To find the pressure that brings the volume per atom of CaC2 (I4/mmm) to 14.968 Å³ (within 0.100 Å³), I ran a series of PBE calculations with CP2K. The choice is limited to 0, 5, 10 and 15 GPa, so any answer has to be one of those.

A first calculation at 0 GPa comes out at 16.225 Å³.

The value so far is too high. Since pressure lowers the volume per atom, the next setting to try is 5 GPa, and that gives 14.981 Å³. That is within the tolerance, so the search stops here.